The aim is to find the pressure at which InAs (zinc blende) has a volume per atom of 25.887 Å³, to within 0.070 Å³. Runs are made with LDA in GPAW 26.7.0. Possible runs are restricted to the settings 0, 1, 2, 3 and 4 GPa.

At 3 GPa the result is 26.068 Å³.

So far the result is too high. From physics we know that pressure lowers the volume per atom. Following that, the next run is at 4 GPa, which gives 25.732 Å³. Settings 3 GPa and 4 GPa are neighbours, and their results bracket 25.887 Å³. Neither is close enough. The nearest result comes from 4 GPa (25.732 Å³). Linear interpolation puts the target near 3.5 GPa.